This search looks for the biaxial strain in the (001) plane that brings the volume per atom of TiTaAl4Co6 (Pmm2) to 12.429 Å³, to within 0.010 Å³, using PBE calculations in the unnamed plane-wave code. Only the settings -1.5, -1, -0.5 and 0 % are supported for runs.

The first run, at 0 %, gives 12.496 Å³.

It is known that stretching a crystal usually gives it more volume. As the value so far is too high, -1 % is the appropriate next setting. It yields 12.366 Å³.

From the last two runs, a linear estimate places the target at about -0.52 %. At -0.5 %, the nearest setting available, the result is 12.430 Å³.

This value is close enough to the target, and the search stops here.